Finding the strain along [001] under uniaxial stress that gives SrSn2PbO6 (I-42m) a target density

Goal: a density of 7.568 g/cm³ for SrSn2PbO6 (I-42m), within 0.005 g/cm³, by varying the strain along [001] under uniaxial stress. All runs use MACE-MPA-0 in MACE 0.3.16. Only the settings -2, -1, 0, +1 and +2 % are available for runs.

A first run at 0 % yields 7.542 g/cm³. The current value is too low. Since stretching a crystal usually lowers its density, the next run uses -1 %, which gives 7.569 g/cm³. The target is met at -1 %, with 7.569 g/cm³. An exact value of 7.568 g/cm³ would lie at about -0.96 %, by interpolation.